The question is at which pressure the density of V3Ag (Cu3Au type) reaches 7.729 g/cm³, within 0.010 g/cm³. Calculations with r2SCAN+rVV10 in VASP answer it. The set of accessible settings is limited to 0, 2.5, 5 and 7.5 GPa.

The first run is made at 0 GPa. It gives 7.630 g/cm³. The last result was too low. It follows from physics that pressure raises the density. The search accordingly proceeds to 2.5 GPa. The run gives 7.731 g/cm³. The condition is fulfilled. No further runs are needed. Interpolating between the runs gives about 2.45 GPa for exactly 7.729 g/cm³.